# Target mean nearest-neighbour distance within crystals of space group I-4m2

Which of these 12 crystals of space group I-4m2 has a mean nearest-neighbour distance of 2.810 Å, give or take 0.030 Å? We work through them one by one with PET-OMat-S runs in UPET. We already have the mean atomic mass for all candidates, listed here:

| candidate | mean atomic mass (u) |
|---|---|
| CaFeCoBi2 | 114.6 |
| Al2InSb2As | 81.2 |
| KFeNiAs2 | 60.7 |
| Ge2Sn3C | 85.6 |
| TaSi | 104.5 |
| Al2AgAsSe2 | 65.8 |
| LaNbSi2O8 | 34.7 |
| Si6PbC7 | 32.8 |
| Ga2InN3 | 49.4 |
| Ga2GeTe4 | 103.2 |
| AlIn2SbAs2 | 88.0 |
| In5Sb3As2 | 108.9 |

Among crystals of space group I-4m2, a higher mean atomic mass mostly goes with a larger mean nearest-neighbour distance in earlier results. We use that to guide the choice.

Ge2Sn3C goes first and gives 2.488 Å. Too low, so we chose CaFeCoBi2, with a higher mean atomic mass of 114.6 u. It gives 2.827 Å. This is the crystal we were looking for, found after two runs.